Which of these 13 bismuth-doped crystals reaches a maximum gap near the Fermi level of 2.09 eV, within 0.10 eV? Candidates are calculated singly with r2SCAN in the unnamed plane-wave code.

Start from distance to the site's neighbours, known for each candidate from earlier calculations.

```
candidate   crystal structure                             defect  mean distance to neighbours (Å)
HfSn3S8                  R-3m         Bi-doped, cell of 48 atoms                           2.5931
BeAg2SnSe4                I-4         Bi-doped, cell of 32 atoms                           2.5256
Sr2SnO4                  Cmce         Bi-doped, cell of 28 atoms                           2.1965
Sn2O3                       –  Bi-doped, sheet, cell of 30 atoms                           2.3537
Al2AsP                     Pm         Bi-doped, cell of 48 atoms                           2.6306
BeCd3S4                 P-43m         Bi-doped, cell of 32 atoms                           2.4940
GeSnO4                   Cmmm         Bi-doped, cell of 24 atoms                           2.1679
GeO2                   P3_121         Bi-doped, cell of 27 atoms                           2.0997
SrCaTi2O6               I-42m         Bi-doped, cell of 40 atoms                           2.5571
Si3Ge5Sn2                Imm2         Bi-doped, cell of 30 atoms                           2.7411
CaSiO3       cubic perovskite         Bi-doped, cell of 40 atoms                           2.0414
MgRhF6                    R-3         Bi-doped, cell of 32 atoms                           2.1215
BaYAgTe3                 Cmcm         Bi-doped, cell of 36 atoms                           3.0565
```

Guide: in earlier results for bismuth-doped crystals, the maximum gap near the Fermi level is mostly smaller where the distance to the site's neighbours is larger.

The search begins with Bi-doped Si3Ge5Sn2, giving 0.30 eV.

The result is below the target, so we move to a smaller distance to the site's neighbours and take Bi-doped Sr2SnO4, at 2.1965 Å. Result: 2.13 eV.

Its value matches 2.09 eV within the tolerance, so this is the crystal looked for.